Which biaxial strain in the (0001) plane brings the density of GaIn3N4 (P3m1) to 6.32 g/cm³, within 0.02 g/cm³? Calculations with PBE, done in VASP 6.6.1, settle this. The available settings are -2, -1, 0, +1 and +2 %. No other setting can be run.

The first run, at 0 %, gives 6.50 g/cm³. The value so far is too high. Since stretching a crystal usually lowers its density, the next setting is +1 %. It gives 6.41 g/cm³.

A linear estimate from the last two runs gives about +2.0 %. The run is made at +2 %, the nearest setting. Result: 6.33 g/cm³. This lies within the tolerance. The search is complete after three runs.